## The minimum direct gap of crystals that contain indium and the search for a target value

We searched 15 crystals that contain indium for one with a minimum direct gap of 1.67 eV, within 0.06 eV. Each candidate was calculated in turn with PBEsol in VASP. We list below the formation energy of each candidate. The values come from earlier calculations.

| candidate | formation energy (eV/atom) |
|---|---|
| Al2In2Sb3As (Pmm2) | -0.12 |
| In8SiGeO16 (P-1) | -1.68 |
| YGa4InN6 (P3m1) | -0.57 |
| Cs3RbLi2In2I12 (R3m) | -1.25 |
| MgGaInSnN4 (Pm) | -0.36 |
| In2O3 (C2/m) | -1.60 |
| LiInS2 (R3m) | -0.89 |
| AlIn3SbP3 (Pmm2) | -0.20 |
| Al5In2N7 (I-4m2) | -1.03 |
| ScInCu2O4 (P312) | -1.79 |
| Al3In2B3N8 (Pm) | -0.75 |
| Ga4InN5 (R-3m) | -0.08 |
| CsInS2 (R-3m) | -0.90 |
| Al3InP4 (P-43m) | -0.47 |
| CsInCl4 (R-3m) | -1.30 |

Earlier results for crystals that contain indium show that those with a higher formation energy mostly have a smaller minimum direct gap. We used this to guide the choice.

For Al2In2Sb3As, the first candidate, the minimum direct gap is 0.32 eV. To raise the result, we chose CsInCl4, whose formation energy is lower (-1.30 eV/atom). This gives 2.21 eV. A straight line through the last two results points to a formation energy near -0.96 eV/atom. The nearest candidate left is CsInS2 (-0.90 eV/atom), and it gives 1.96 eV. A straight line through the last two results puts the target at a formation energy of about -0.44 eV/atom. Of the remaining candidates, Al3InP4 comes nearest (-0.47 eV/atom). It gives 1.64 eV. The result is within the tolerance, so the search ends with this crystal after four runs.